At which pressure does the lattice parameter a of Na6AsPO8 (P23) reach 5.9533 Å, within 0.0100 Å? Calculations with r2SCAN in VASP answer this. Runs are possible at 0, 2.5, 5 and 7.5 GPa, and not at any setting in between.

Starting at 2.5 GPa, the calculation gives 5.8762 Å. It is known that pressure usually shortens the lattice parameters. As the value obtained so far is too low, the search moves to 0 GPa, and the result there is 5.9567 Å. The result lies within the tolerance, and the search stops here. Interpolated between the runs, the setting that gives exactly 5.9533 Å is close to 0.11 GPa.